This search asks which of 12 crystals of four elements reaches a minimum direct gap of 1.39 eV, within 0.09 eV. The minimum direct gap is computed for a single candidate at each step, with HSE06 in VASP. Structural relaxation was done in a separate step with PBEsol, ahead of these calculations. The table below gives the known mean atomic mass of each candidate.

\begin{tabular}{lr}
\hline
candidate & mean atomic mass (u) \\
\hline
K3Cr2AgO8 (P-3m1) & 32.65 \\
ZnCdSeS (P3m1) & 72.21 \\
Mg2ZnCdTe4 (Cm) & 92.10 \\
HfTiPb2S6 (Amm2) & 83.31 \\
ZrHf2TiS8 (I-42m) & 62.71 \\
Al2InSb2As (I-4m2) & 81.20 \\
BaTi2PbO6 (P4mm) & 53.63 \\
K4TaGaCl12 (R-3m) & 46.25 \\
TaPb2AsO6 (Pmm2) & 76.63 \\
TaNb2VO10 (P-4) & 41.26 \\
CdCu2SnS4 (I-42m) & 60.81 \\
LaYAl2O6 (R32) & 37.78 \\
\hline
\end{tabular}

Earlier results give us a hint for crystals of four elements. Those whose mean atomic mass is higher mostly have a minimum direct gap that is smaller, so we pick candidates with that in mind. Our first calculation is for Al2InSb2As, and it gives a minimum direct gap of 1.15 eV. Since the result is below the target, we pick a crystal with a lower mean atomic mass, namely TaPb2AsO6 (76.63 u). It gives 1.45 eV. That meets the target of 1.39 eV, and this crystal is the one we were after.